**Finding the biaxial strain in the (001) plane at which MgVPCl (P4/mmm) reaches a chosen mean nearest-neighbour distance**

This section shows how the biaxial strain in the (001) plane needed for a mean nearest-neighbour distance of 2.5812 Å in MgVPCl (P4/mmm) can be found by calculation. We accept a deviation of 0.0008 Å and use PBE in SIESTA. The calculations can be carried out only at the following settings: -2.25, -1.5, -0.75 and 0 %.

A first calculation is made at -1.5 %. The result is 2.5874 Å. We are above the target, and from one result we cannot yet tell the direction. We therefore calculate at -0.75 % as well, with the result 2.5835 Å.

A straight line through the last two results reaches the target at about -0.31 %. The nearest available setting is 0 %, which gives 2.5793 Å. This search finds no suitable setting. The target of 2.5812 Å lies between the results of the neighbouring settings -0.75 % and 0 %, and both are outside the tolerance. The result of 0 %, 2.5793 Å, is the closer one. If we draw a straight line between the two results, it reaches the target at about -0.34 %.